### Locating the biaxial strain in the (100) plane at which Y4ZrHfO10 (Amm2) attains a given band gap

At which biaxial strain in the (100) plane does the band gap of Y4ZrHfO10 (Amm2) come to 4.28 eV, within 0.01 eV? This was determined from PBE calculations performed in VASP. Runs are available at 0, +0.75, +1.5 and +2.25 % and at no other settings.

An initial calculation at 0 % returned 4.33 eV. An extreme setting was used for the first run, and its value exceeded the target. The remaining candidates therefore all lay to one side of it. Moving to +1.5 % gave 4.22 eV. A straight line through the last two points reaches the target at about +0.68 %. The nearest available setting is +0.75 %, which gave 4.28 eV. The result is within the tolerance, and no further runs were needed. In total the search took three runs.